### Screening crystals that contain tantalum for a given formation energy

Among 11 crystals that contain tantalum, which reaches a formation energy of −0.404 eV/atom to within 0.100 eV/atom? Calculations with VASP at the PBE level, one crystal at a time, decide it. Listed below is the mean atomic mass of each candidate, already known:

| candidate | structure | mean atomic mass (u) |
|---|---|---|
| Ba2NaTa3O10 | P4/mmm | 63 |
| TaNbN2 | P31m | 75 |
| TaRe2Mo | P2/m | 162 |
| TaV4Al3 | I4/mcm | 58 |
| Ta2PBrN2 | Pc | 83 |
| TaAu3Se3S | R3m | 130 |
| HfTaSi2Ge2 | C2 | 93 |
| RbTaO3 | Amm2 | 63 |
| Ta2NiP2 | P6_3/mmc | 97 |
| LiTaN2 | R-3m | 54 |
| TaMnZn | Ama2 | 100 |

For crystals that contain tantalum, earlier results mostly pair a higher mean atomic mass with a higher formation energy, and this guides the search.

The first candidate is Ta2PBrN2, with a formation energy of −0.642 eV/atom. Too low. Next is Ta2NiP2, with the higher mean atomic mass of 97 u, giving −0.570 eV/atom. By a straight line through the last two results, the target lies at a mean atomic mass of about 129 u. The closest remaining crystal, TaAu3Se3S (130 u), gives −0.353 eV/atom. The target, −0.404 eV/atom, is met within tolerance, so the search ends with this crystal after three runs.